Selecting one of the crystals that contain nitrogen by its density

A crystal with a density of 4.35 g/cm³, within 0.30 g/cm³, is sought among 13 crystals that contain nitrogen. One candidate at a time is calculated with PBEsol in Quantum ESPRESSO.

The table gives the known mean atomic mass for every candidate.

```
candidate	structure	mean atomic mass (u)
Hf2MoCN2	P3m1	82
YN	P6_3/mmc	51
AlGaIn2N4	P3m1	48
AlGaPN	Pmm2	35
Ca3GaN3	P4/mmm	33
Hf2TiN3	P-3m1	74
CuSbN2	I-42d	53
B6PN5	R3	14
Ti2N2O	Cc	28
Sc3In5N8	Cmm2	51
AlGaIn2N4	Cm	48
ScAl5N6	C2/m	22
Al2GaIn3N6	P31m	46
```

Among crystals that contain nitrogen, a higher mean atomic mass mostly goes with a higher density. This is known from earlier results. We use it to choose the next candidate. Starting with Hf2MoCN2, the result is 12.28 g/cm³. The result is above the target. A lower mean atomic mass is chosen next: Ti2N2O, with 28 u, which gives 4.51 g/cm³. The result agrees with the target of 4.35 g/cm³ within the tolerance. This crystal is the one looked for.